This memo reports a search for the share of Ge replaced by C at which Ge (diamond) has a Debye temperature of 735.60 K, to within 70.00 K. All runs use PET-OMAD-S in UPET. Runs are available only at 0, 37.5, 50, 87.5 and 100 %.

First, at 0 %: 318.01 K. Run one was made at the end of the range and returned too low a value. That leaves settings on one side only. 37.5 % comes next and gives 528.97 K.

From the last two points, a linear estimate places the target at about 74 %. The run at 87.5 %, the closest setting, returns 1375.96 K. Drawing a straight line through the last two results puts the target near 50 %. At 50 %, the nearest setting available, the result is 703.97 K. That is within tolerance of the target, so the search stops here.